The question is which pressure gives CrGaFeCu (P4mm) a change in volume per atom of -5.81 %, with a tolerance of 0.40 %. PBE calculations in VASP 6.6.1 settle it. The available settings are 4, 8, 12 and 16 GPa. No other setting can be run.

At 16 GPa, the first calculation gives -10.47 %. Since the first run already used an end setting and fell short, the remaining candidates all lie on one side of it. Of these, 12 GPa was tried next and gave -8.37 %.

Drawing a straight line through the last two results puts the target near 7.1 GPa. The run at 8 GPa, the nearest setting, gives -6.00 %. This is within the tolerance. The search is complete after three runs.